We look for the biaxial strain in the (100) plane that gives Zn2GaCuTe4 (I-42m) a minimum direct gap of 0.503 eV, to within 0.006 eV. Each run is an optB88-vdW calculation in SIESTA. For this search, the available settings are -1.6, -0.8, 0, +0.8 and +1.6 %. Values in between cannot be calculated.

The first run, at 0 %, gives 0.472 eV.

Too low, then. With one run, the direction is not yet clear. We try −0.8 % next and get 0.488 eV.

Draw a straight line through the last two results. It hits the target at about −1.55 %. We run the nearest setting, −1.6 %, and get 0.504 eV.

This is within the tolerance. The search ends.